The question considered is which biaxial strain in the (100) plane brings the mean nearest-neighbour distance of Al2SiO5 (Pnma) to 1.673 Å, with a tolerance of 0.001 Å. It is answered by r2SCAN calculations in VASP. The search is restricted to the computed settings, namely -0.8, 0, +0.8 and +1.6 %.

At +1.6 %, the initial calculation yields 1.685 Å. As stretching a crystal usually moves its atoms apart, and the value obtained so far was too high, the search continued with +0.8 %. The result was 1.681 Å. A linear estimate from the last two results places the target near -0.80 %. The closest setting, -0.8 %, gives 1.673 Å. With this result the target of 1.673 Å is met within the tolerance, and the search ends.

For reference, every run described above is collected in the table below, in chronological order.

| strain (%) | mean nearest-neighbour distance (Å) |
|---|---|
| 1.6 | 1.685 |
| 0.8 | 1.681 |
| -0.8 | 1.673 |